At which pressure does the lattice parameter a of Mg4CdO5 (Immm) come to 3.0177 Å, within 0.0020 Å? This question is answered here with SevenNet-l3i5+D3(BJ) calculations in SevenNet 0.13.0. Only the settings 0, 2, 4 and 8 GPa were available for the runs.

A first run was made at 0 GPa and gave 3.0389 Å. Physics gives a clear hint here: pressure usually shortens the lattice parameters. With the value too high, the next setting to try was 4 GPa, and it produced 3.0133 Å.

With the target between the results for 0 GPa and 4 GPa, the setting 2 GPa, which lies between these two, was tried next and gives 3.0257 Å. Neither 2 GPa nor 4 GPa meets the tolerance, although the target of 3.0177 Å lies between their results and the two settings are neighbours. The closest result is 3.0133 Å, from 4 GPa. Drawing a straight line between both results gives about 3.3 GPa for the target.